One at a time, 10 films with (001) faces that contain tellurium are examined with PBEsol in GPAW to find a crystal whose density of states near the Fermi level comes to 0.589 states/eV per atom, within 0.010 states/eV per atom. Previous calculations have established the mean nearest-neighbour distance of all the candidates, which are summarised in the table below.

```
candidate,crystal structure,film,mean nearest-neighbour distance (Å)
Rh3Te4(001),C2/m,5.9 Å,2.5796
Re2Te3Se(001),–,"13 Å, Se at the surface",2.5614
CoCuTe4(001),P2_1/c,12.7 Å,2.5219
TeSe(001),P4/mmm,9.4 Å,2.7920
SnTe2(001),Pa-3,3.7 Å,2.7981
InTe(001),rock salt,9.2 Å,3.0476
LaTe(001),rock salt,6.4 Å,3.1871
ReTe2(001),Pa-3,6.5 Å,2.6776
MnTe2(001),Pa-3,6.3 Å,2.5686
RhTe2(001),Pa-3,9.6 Å,2.5960
```

Previous results for films with (001) faces that contain tellurium reveal that the mean nearest-neighbour distance and the density of states near the Fermi level tend to move in opposite directions, those with a larger mean nearest-neighbour distance mostly having a lower density of states near the Fermi level. This helps to narrow the search.

1. The first candidate is ReTe2(001), whose density of states near the Fermi level comes out as 0.535 states/eV per atom.
2. With the value below the target, RhTe2(001) is chosen for its smaller mean nearest-neighbour distance of 2.5960 Å. Its result is 0.492 states/eV per atom.
3. With RhTe2(001), the value moved in the wrong direction, a reminder that the mean nearest-neighbour distance is only a rough guide. The search proceeds. Since the value is too low, the next candidate should have a smaller mean nearest-neighbour distance. CoCuTe4(001), with 2.5219 Å, gives 0.588 states/eV per atom.

This crystal is therefore the one sought, and the search ends here.